Volume per atom of Ge2N2O (Cmc2_1) as a function of biaxial strain in the (100) plane

For Ge2N2O (Cmc2_1), the biaxial strain in the (100) plane is to be found at which the volume per atom equals 13.9 Å³ to within 0.1 Å³. The question is answered by calculations with SevenNet-l3i5, using SevenNet 0.13.0. No settings other than -3.6, -2.4, -1.2 and 0 % were considered in the calculations.

The search is started at 0 %, where 14.2 Å³ is obtained. The next run used −1.2 %, which gave 13.9 Å³. This setting was chosen on the side indicated by physics, since stretching a crystal usually gives it more volume and the preceding value was too high. The deviation from the target is within the tolerance. The search was therefore closed.